**Looking through crystals that contain yttrium to match a required maximum zone-centre phonon frequency without LO shift**

This search looked for a crystal among 15 crystals that contain yttrium with a maximum zone-centre phonon frequency without LO shift of 765 cm⁻¹, within 20 cm⁻¹. The maximum zone-centre phonon frequency without LO shift was computed one candidate at a time, with PET-MAD-S 1.6+D3(BJ) in UPET.

Earlier calculations had given the bulk modulus for each candidate, as shown in the following table.

| candidate | bulk modulus (GPa) |
|---|---|
| YAgSe2 (P3m1) | 57.19 |
| YSc2InN4 (R-3m) | 183.20 |
| YSc2Al2N5 (C2/m) | 199.17 |
| YAgS2 (P3m1) | 65.90 |
| YIn2N3 (P-3m1) | 172.91 |
| YScInN3 (Pmmm) | 184.35 |
| YAlInN3 (P3m1) | 201.02 |
| Y5AlAs6 (P-6m2) | 61.56 |
| YSc2AlN4 (R3m) | 196.51 |
| Y6AlInN8 (C2/m) | 163.85 |
| YAlN2 (P4/mmm) | 181.45 |
| YSc2Al2N5 (R3m) | 208.11 |
| YGaIn2N4 (Cm) | 137.27 |
| YSc3Al4N8 (R-3m) | 214.22 |
| YAlGaN3 (Cm) | 172.35 |

Since earlier results for crystals that contain yttrium mostly paired a higher bulk modulus with a higher maximum zone-centre phonon frequency without LO shift, this was used to decide which candidate to try. The search began with Y6AlInN8. Its maximum zone-centre phonon frequency without LO shift came out as 633 cm⁻¹. Since the result was below the target, I moved to a higher bulk modulus and took YAlInN3 (201.02 GPa). This gave 673 cm⁻¹. To bring the value up, a candidate with a higher bulk modulus was needed. The choice was YSc3Al4N8, at 214.22 GPa, and its result was 762 cm⁻¹. This crystal was therefore the one sought, found after three runs.